The question is which biaxial strain in the (001) plane brings the in-plane stress of Fe3Co7 (Amm2) to -3.88 GPa, within 0.40 GPa. It is answered by SevenNet-0 calculations carried out with SevenNet 0.13.0. Runs are available at -2, -1, +1 and +2 % and at no intermediate or further settings.

At +2 %, the first calculation gives 3.61 GPa. Because more stretching needs more tensile stress, a value that is too high indicates which side to search. The next setting was -1 %, and the result was -1.82 GPa.

From the last two runs, a linear estimate gives roughly -2.1 %. The next run is therefore at -2 %, the nearest possible setting, and gives -3.78 GPa. Since this is close enough to -3.88 GPa, the search is complete.